Screening films that contain barium for a given surface energy

Which of 11 films that contain barium has a surface energy of 0.934 J/m², within 0.030 J/m²? The surface energy is calculated with PBEsol in Quantum ESPRESSO 7.5, one candidate at a time.

The mean nearest-neighbour distance of each candidate is known from earlier calculations. The values are listed below.

\begin{tabular}{lrrr}
\hline
candidate & crystal structure & film & mean nearest-neighbour distance (Å) \\
\hline
BaTe(110) & rock salt & 14.7 Å & 3.39 \\
Ba2Sn(010) & Pnma & 5.5 Å & 3.41 \\
BaCoNiAs2(100) & I-4m2 & 7.9 Å & 2.47 \\
BaZrS3(100) & Pnma & 10.6 Å & 2.59 \\
BaNbMnAs2(100) & I-4m2 & 6.0 Å & 2.63 \\
Ba2SrSi6(11-20) & P-3m1 & 8.0 Å & 2.71 \\
Ba2CaB2O6(100) & C2/m & 4.2 Å & 1.70 \\
BaSrTiO4(100) & I4mm & 5.9 Å & 2.13 \\
BaPb3(0001) & R-3m & 14.2 Å & 3.37 \\
BaFe2S2O(100) & Pmmn & 7.7 Å & 2.07 \\
BaLiTeF(100) & P4/nmm & 8.9 Å & 2.61 \\
\hline
\end{tabular}

For films that contain barium, a larger mean nearest-neighbour distance mostly goes with a lower surface energy. The search uses this trend to pick candidates. BaTe(110) is calculated first. It gives 0.557 J/m². Too low. The next candidate should have a smaller mean nearest-neighbour distance. BaLiTeF(100), at 2.61 Å, gives 0.586 J/m². This is too low. So a crystal with a smaller mean nearest-neighbour distance is next: BaFe2S2O(100), with a mean nearest-neighbour distance of 2.07 Å. It gives 0.502 J/m². The result for BaFe2S2O(100) moved away from the target. This goes against the rule of thumb. So the mean nearest-neighbour distance is not all that counts. The search goes on. Since the result is too low, Ba2CaB2O6(100) comes next. Its mean nearest-neighbour distance of 1.70 Å is smaller. The calculation gives 0.928 J/m². This is the crystal that was looked for. The search took four runs.